Which of 11 crystals that contain oxygen has an effective electron mass of 0.31 mₑ, within 0.05 mₑ? Candidates are calculated one at a time with TPSS in VASP. Structural relaxation had been carried out beforehand with PBEsol.

Earlier calculations provide the minimum direct gap for all candidates, as listed below.

```
candidate         minimum direct gap (eV)
Nb2Cd2O7 (Fd-3m)                     2.46
Mg2SiH2O5 (Imm2)                     5.02
Zn3CdO4 (P-43m)                      0.34
Si2GeSnO8 (Pm)                       2.50
In8SiGeO16 (P-1)                     1.33
Ba2TaBiO6 (C2/m)                     2.56
KLiTa2O6 (R32)                       2.67
Ge3SnO8 (R-3)                        1.34
LaAs3O8 (Cm)                         2.70
Ti2GeSnO8 (Cmm2)                     1.76
HfSi2SnO8 (Pm)                       2.52
```

Earlier results for crystals that contain oxygen show that those with a larger minimum direct gap mostly have a larger effective electron mass. This was used to guide the choice. Starting with KLiTa2O6, the calculated effective electron mass is 0.48 mₑ. Since the value is too high, the next candidate should have a smaller minimum direct gap. Nb2Cd2O7 (2.46 eV) is chosen and gives 0.33 mₑ. With this result the search is complete: this crystal is the one required.